# Matching a set effective hole mass within a group of crystals that contain selenium

Calculations with PBEsol in FLEUR MaX-R8.1 search 15 crystals that contain selenium for an effective hole mass of 0.23 mₑ, within 0.01 mₑ. One candidate is calculated at a time. Before the calculations, all structures were relaxed with r2SCAN. Earlier calculations provide the minimum direct gap of all candidates. They are collected in the table below.

| candidate | structure | minimum direct gap (eV) |
|---|---|---|
| AlCuSeS | Pmm2 | 1.000 |
| Be2TeSe | I-42d | 2.105 |
| Cd3SeS2 | Imm2 | 0.714 |
| Sr3SeS2 | P-3m1 | 2.699 |
| La2Se2S | P-3m1 | 1.736 |
| Ca3SeS2 | P-3m1 | 2.798 |
| Ba3SeS2 | P-3m1 | 2.151 |
| NbCu3Se2S2 | Cmm2 | 1.887 |
| Zn3SeS2 | I-4m2 | 1.640 |
| Zn2BeSe2S | P3m1 | 1.829 |
| SrMgSe2 | P4/mmm | 0.842 |
| MgCdSeS | Pmm2 | 1.522 |
| BaYSe2F | P4/mmm | 1.723 |
| ScCuSeS | Pmm2 | 1.550 |
| BeCdSeS | Pmm2 | 1.433 |

The search was guided by earlier results for crystals that contain selenium. In these, the effective hole mass is mostly larger where the minimum direct gap is larger.

First, BeCdSeS is tried. It gives an effective hole mass of 0.34 mₑ. This exceeds the target. AlCuSeS is chosen next, since its minimum direct gap of 1.000 eV is smaller. The result is 0.42 mₑ. For AlCuSeS, the value went the wrong way. So the minimum direct gap alone does not decide the result. The search goes on. Since the result is too high, we choose a crystal with a smaller minimum direct gap. This is Cd3SeS2, at 0.714 eV. Its result is 0.23 mₑ. This crystal is the one sought. The search needed three runs in total.